**Searching among crystals of space group R3 for a target formation energy**

The task is to find, among 13 crystals of space group R3, a crystal whose formation energy is −2.9962 eV/atom to within 0.1000 eV/atom. Candidates are computed one by one with MACE-MPA-0 in MACE. The volume per atom of each candidate is known from earlier calculations and is listed below.

| candidate | volume per atom (Å³) |
|---|---|
| Mg2TiSnO6 | 11.214 |
| ScRuBi2O6 | 13.520 |
| YAl3O6 | 9.894 |
| LiAgIr2O6 | 10.972 |
| Si5Ge2SnC4 | 14.644 |
| Mg2ZrHfO6 | 11.940 |
| LaSc2GaO6 | 12.328 |
| Li2TaOsSe6 | 20.616 |
| Ru4Si3C | 12.698 |
| Y2GaTlO6 | 13.571 |
| MnCo3Ge3Pb | 14.484 |
| TaCr3Si4 | 13.493 |
| ScAlIn2O6 | 11.665 |

Among crystals of space group R3, a larger volume per atom has mostly gone together with a higher formation energy in earlier results, and we use this to choose.

We calculate Ru4Si3C first and obtain −0.2285 eV/atom.

The result lies above the target. We therefore move to LiAgIr2O6, with a smaller volume per atom of 10.972 Å³, and obtain −0.8629 eV/atom.

The value exceeds the target, so we turn to a crystal with a smaller volume per atom. For YAl3O6, at 9.894 Å³, the result is −3.2163 eV/atom.

The search ends without a match. On the results so far and the rule guiding the search, the crystal sought should have a volume per atom between 9.894 Å³ and 10.972 Å³, yet none of the untried candidates falls in that range. The closest result was that of YAl3O6, at −3.2163 eV/atom.